Selecting among crystals of space group Imm2 a crystal with a prescribed effective hole mass

Using PBEsol in Quantum ESPRESSO 7.5, the effective hole mass is calculated for one candidate after another, in order to find which of 16 crystals of space group Imm2 reaches 1.725 mₑ within 0.070 mₑ.

Earlier calculations provide the minimum direct gap for every candidate, as shown below.

```
candidate	minimum direct gap (eV)
MgAl2Ga2CdO8	2.79
Si9Ge	0.65
Al5B2P7	0.78
ZnCd2Hg2S5	0.36
MgCd2SeS2	1.45
SrCaTi2O6	2.32
AlGa2Sb3	0.45
Mg4Cd3O7	1.17
Al3B2As3P2	0.32
Sc3AlInN5	0.99
Cd3Se2S	0.57
Al4GaP4N	0.55
Si2GeSnO8	2.60
Sc3AlN4	1.80
GaIn4P5	0.66
MgZn4Se4S	1.46
```

The choice is guided by earlier results for crystals of space group Imm2: where the minimum direct gap is larger, the effective hole mass is mostly larger as well.

Starting with Si9Ge, the calculated effective hole mass is 0.207 mₑ. The value is too low. Taking SrCaTi2O6 next, whose minimum direct gap is 2.32 eV and thus larger, gives 1.758 mₑ. The search is thus complete: this crystal meets the requirement within the tolerance.